Suppose we want the mean nearest-neighbour distance of Pb8Te3Se3S2 (Pmm2) to be 2.9746 Å, within 0.0008 Å. At which strain along [001] under uniaxial stress does this happen? We find out through calculations with PBE, run in VASP 6.6.1. Only -1, 0, +1 and +2 % are available as settings for the runs, and any answer must be chosen from among them.

To get started, we calculate at +2 % and obtain 2.9663 Å. Since the first run sat at the edge of the available settings and its value was too low, all remaining candidates lie on one side. Of these, 0 % comes next, and it gives 2.9792 Å.

A straight line through the last two runs reaches the target at about +0.7 %. The nearest setting available is +1 %, and it gives 2.9744 Å. The result lies within the tolerance, which means the search is finished. Reaching 2.9746 Å took three runs.